## Search among crystals that contain bromine for a specified value of the band gap

Among 13 crystals that contain bromine, the one with a band gap of 1.4 eV, within 0.1 eV, is sought. The band gap is calculated for one candidate at a time with PBEsol in PySCF. The mean atomic mass of each candidate is already known and is listed in the following table.

```
candidate             structure  mean atomic mass (u)
Cs2Pb2I2BrCl3              Pmmm                112.03
CaBr2                    rutile                 66.63
Tl2BrCl                    R-3m                131.03
K2PtBr4                  P4/mmm                 84.70
LiPbBr3        cubic perovskite                 90.77
K2PtIBr3                   Amm2                 91.41
LaScBr4Cl2                   Pm                 71.80
Cs2Pb2Br3Cl3               Pmmm                102.63
K2PtI3Br                   Amm2                104.84
LaBr2Cl                      Pm                 83.54
KBr                   rock salt                 59.50
K4I3Br                    Pm-3m                 77.12
Cs2Ag2Br3Cl3               Fmm2                 82.76
```

Earlier results for crystals that contain bromine show that those with a higher mean atomic mass mostly have a smaller band gap. This was used to guide the choice of candidates.

Starting with LiPbBr3, a value of 1.1 eV is obtained. This result is too low, so a crystal with a lower mean atomic mass is taken next: LaBr2Cl, with a mean atomic mass of 83.54 u. It gives 3.7 eV. Since the value is too high, the search moves to a higher mean atomic mass. For K2PtBr4, with 84.70 u, 1.4 eV is obtained. This crystal is thus the one sought, and no further candidates were calculated. In total, three runs were made.